Calculations with PBEsol in ABINIT are used to determine the strain along [1-100] under uniaxial stress at which MoN (NiAs type) reaches a Fermi velocity of 6.71 ×10⁵ m/s, allowing a deviation of 0.01 ×10⁵ m/s. Before these calculations were carried out, the crystal structures had been relaxed with a different method, PBE. Calculations are available only at -4.5, -3, -1.5 and 0 %, so the answer can be given only in terms of these settings.

The first run, at 0 %, gives 6.80 ×10⁵ m/s. The opening run used a setting at the limit of the range, and its value turned out to be too high. This left only one side of the range open, so the search moved on to −3 %, where the value was 6.71 ×10⁵ m/s. Since this agrees with the target of 6.71 ×10⁵ m/s within the tolerance, no further runs are needed.